Among 15 crystals of space group Pm that contain carbon, we look for one whose density equals 5.69 g/cm³ to within 0.40 g/cm³. The density is calculated with r2SCAN in the unnamed code, one candidate after another.

For each candidate the mean atomic mass is already known, as the following table shows.

| candidate | mean atomic mass (u) |
|---|---|
| Si7PbC8 | 31.2 |
| Si7C | 26.1 |
| Ta2NbMoC3 | 83.8 |
| Ge5C3 | 49.9 |
| Si2Ge3SnPbC | 76.5 |
| ZrHf3Si2C2 | 88.4 |
| TiTa2CN2 | 75.0 |
| Zr2NbCN2 | 52.6 |
| Li2SeC2SN2 | 22.1 |
| Ta2VCN2 | 75.5 |
| ZrSi7C8 | 24.0 |
| Ta2RuCN2 | 83.8 |
| Cu2SeC2SN2 | 36.3 |
| Si7GeC8 | 22.8 |
| Si7SnC8 | 25.7 |

For crystals of space group Pm that contain carbon, earlier results suggest that the mean atomic mass and the density tend to rise together: a higher mean atomic mass mostly comes with a higher density. This helps us choose among the candidates. For the first candidate, Si7SnC8, the density comes to 3.89 g/cm³. As the last result is too low, we pick Si7PbC8, whose mean atomic mass of 31.2 u is higher, and find 4.64 g/cm³. A linear estimate from the last two results places the target near a mean atomic mass of 38.9 u. Among those left, Cu2SeC2SN2 comes closest with 36.3 u, and the calculation gives 3.31 g/cm³. The result for Cu2SeC2SN2 moved away from the target, against the rule of thumb, so the mean atomic mass is evidently not all that counts. We nevertheless continue the search. Since the value is too low, the search turns to a higher mean atomic mass, choosing Zr2NbCN2 (52.6 u). It gives 6.80 g/cm³. A straight line through the last two results puts the target at a mean atomic mass of about 47.4 u. Of the crystals left, Ge5C3 comes nearest, with 49.9 u, and it gives 5.79 g/cm³. With this result inside the tolerance, we have found the crystal we were looking for.